Here we search among 12 crystals of space group P4/mmm for a crystal with a transverse speed of sound of 3.759 km/s, give or take 0.070 km/s. Each candidate is calculated separately with MACE-MPA-0 in MACE.

We can draw on earlier calculations here, since they give the mean nearest-neighbour distance of every candidate. The table that follows summarizes them.

```
candidate   mean nearest-neighbour distance (Å)
YGaN2                                     2.314
SrHfAl2O6                                 1.994
LaPb2Bi                                   3.457
Ba2NbBiO6                                 2.281
TaCo2Ir                                   2.648
CoNi6Pd                                   2.493
RbHf2AlO6                                 2.043
CuIr                                      2.658
Ba2TaInO6                                 2.206
Ca2SnPBr3                                 2.929
Sr3Nb2SnO9                                2.211
CoPt                                      2.665
```

For crystals of space group P4/mmm, earlier results suggest that a larger mean nearest-neighbour distance usually goes together with a lower transverse speed of sound. This gives us a useful hint about which candidate to try next.

A first calculation for TaCo2Ir gives 3.079 km/s. This is too low, so we next try a crystal with a smaller mean nearest-neighbour distance: YGaN2, whose mean nearest-neighbour distance is 2.314 Å. It gives 3.798 km/s. So this is the crystal we were looking for, with a result close enough to 3.759 km/s. The search took two runs.